To find which of 14 crystals that contain phosphorus has a transverse speed of sound of 3.034 km/s within 0.090 km/s, candidates are calculated one at a time with PBEsol in VASP. For each candidate, the mean nearest-neighbour distance is already known from earlier calculations:

```
candidate       structure  mean nearest-neighbour distance (Å)
La3ScP4             Pm-3m                                2.917
K2AgP                Cmcm                                2.873
BaZn2P2            I4/mmm                                2.636
Li5MoAsPN            Pmmm                                2.169
MgZr2P3Cl          P4/mmm                                2.587
BPS2O2                 C2                                1.646
GaB2P3              I-4m2                                2.051
GaIn2Bi2P           I-4m2                                2.669
NbFeP        half-Heusler                                2.381
Ga2In3As2P3           R3m                                2.489
Al4Sb2AsP            Pmm2                                2.488
LiPF6                 R-3                                1.677
CdGeP2              I-42d                                2.387
Al2InAsP2            Imm2                                2.423
```

Earlier results for crystals that contain phosphorus show that those with a larger mean nearest-neighbour distance mostly have a lower transverse speed of sound. This guides the choice of the next candidate.

First, BPS2O2 is calculated. Its transverse speed of sound is 4.101 km/s. The result is above the target. The next candidate, GaB2P3, has a larger mean nearest-neighbour distance of 2.051 Å and gives 5.280 km/s. This step, to GaB2P3, went against the rule of thumb and away from the target. The mean nearest-neighbour distance is therefore not everything, and the search continues. Since the value is too high, the search turns to a larger mean nearest-neighbour distance, choosing La3ScP4 (2.917 Å). It gives 3.099 km/s. Since the value is within the tolerance, this crystal is the answer, and no further crystals need to be checked.